For ZrTiPb2O6 (I4mm), the aim is to find the biaxial strain in the (001) plane at which the minimum direct gap becomes 2.647 eV, within 0.020 eV. This was done with WC, using GPAW. The structures used here come from an earlier relaxation with PBEsol, not with the method used for these values. Keep in mind that we can run it at -1.5, -0.75, 0, +0.75 and +1.5 %, and at no other setting.

Starting at 0 %, the result was 2.560 eV. This is below the target, but a single run doesn't show which way to move. A second run at +0.75 % gave 2.496 eV. Going by a straight line through the last two points, the target should be reached near -1.02 %. The nearest available setting, -0.75 %, gave 2.639 eV. That meets the target within the tolerance, so there was no need to go further. In all, the search used three runs.